The question is at which strain along [0001] under uniaxial stress the band gap of GaCuO2 (P6_3/mmc) reaches 1.021 eV, within 0.010 eV. Calculations with LDA (VWN) in FLEUR provide the answer. The crystal structures used in these calculations had previously been relaxed with PBEsol. Only the settings -1, 0, +1 and +2 % can be examined, as the runs are restricted to these values.

The search begins at +2 %, where the value is 0.854 eV. With the first run placed at one end of the range of settings and its result too low, the remaining candidates all lay on one side, and the following run, at +1 %, gave 0.924 eV. Drawing a straight line through the last two points suggests a setting of about -0.4 %. The calculation at 0 %, the nearest possible value, gives 0.987 eV. According to a linear estimate from the last two runs, the target lies near -0.5 %. At -1 %, the nearest setting available, the calculation yields 1.044 eV. Although the target of 1.021 eV lies between the values obtained at the neighbouring settings -1 % and 0 %, neither value is within the tolerance, so the search found no setting. The nearest result, 1.044 eV, belongs to -1 %, and interpolating along a straight line gives about -0.6 % as the point where the target would be reached.